**Searching crystals that contain lead for a target band gap**

The task: find one of 10 crystals that contain lead whose band gap is 2.54 eV, within 0.10 eV. We calculate candidates one by one with HSE06@PBE in GPAW 26.7.0. Before these calculations we relax all structures with r2SCAN. The mean atomic mass needs no new calculation. The table shows it for each candidate.

| candidate | mean atomic mass (u) |
|---|---|
| Zr2SnPbO6 (Pmm2) | 60 |
| ZrAl2PbO6 (R32) | 45 |
| ZnSnPbSe4 (I-4) | 101 |
| SnPbO3 (Amm2) | 75 |
| PbSb2S3O3 (Cm) | 66 |
| BaSn2PbO6 (P4/mmm) | 68 |
| PbZrO3 (Cmcm) | 69 |
| HgPb3S4 (P3m1) | 119 |
| Cd3Pb3SeS5 (P3m1) | 100 |
| Sr2HfPbO6 (Fm-3m) | 66 |

We draw on earlier results for crystals that contain lead. In these, a higher mean atomic mass mostly means a smaller band gap. That steers the choice.

1. Cd3Pb3SeS5 goes first. It gives 1.08 eV.
2. We need a higher value, so we move to a lower mean atomic mass. PbZrO3 has 69 u and gives 3.13 eV.
3. Fit a straight line to the last two results. The target sits at a mean atomic mass of about 78 u. SnPbO3, with 75 u, is the best match left and yields 2.49 eV.

This crystal meets the target. No further calculation is needed.